### Searching crystals of the WC type for a wanted Fermi velocity

Target: a Fermi velocity of 3.604 ×10⁵ m/s, within 0.200 ×10⁵ m/s, among 11 crystals of the WC type. Each candidate is calculated separately with r2SCAN+rVV10 in VASP 6.6.1.

Here is the volume per atom for each candidate, taken from earlier calculations.

| candidate | volume per atom (Å³) |
|---|---|
| BP | 10.3 |
| NiMo | 13.1 |
| WN | 10.1 |
| TiCo | 13.2 |
| VSe | 15.3 |
| TiS | 14.8 |
| AlCo | 11.9 |
| MoC | 10.3 |
| CoCu | 11.2 |
| CoPd | 13.0 |
| MoN | 10.1 |

Past results on crystals of the WC type point one way. A larger volume per atom usually comes with a lower Fermi velocity, and that helps decide what to try.

First candidate: TiS. Its Fermi velocity comes out at 2.534 ×10⁵ m/s.

That's too low, so next is a crystal with a smaller volume per atom: TiCo, at 13.2 Å³. It gives 2.404 ×10⁵ m/s.

With TiCo, the result moved off target despite its volume per atom. The search goes on. Since the result was too low, we chose CoPd, with a smaller volume per atom of 13.0 Å³. It gave 3.694 ×10⁵ m/s.

Done. CoPd comes out at 3.694 ×10⁵ m/s, within range of 3.604 ×10⁵ m/s. That took three runs.